We searched for the pressure that brings the volume per atom of Al4GaAsP4 (R3m) to 19.681 Å³ within 0.080 Å³, calculating each setting with r2SCAN in the unnamed code. The available runs are restricted to 0, 2, 4, 6 and 8 GPa, and intermediate settings were not computed.

At 0 GPa, the starting point, the result is 20.947 Å³. Given that pressure lowers the volume per atom, a value that is too high points toward 2 GPa, and the run there gave 20.490 Å³. The last two runs, joined by a straight line, suggest roughly 5.5 GPa, and the nearest setting we could use, 6 GPa, yields 19.708 Å³. This lies within the tolerance around the target of 19.681 Å³, so the search ends after three runs.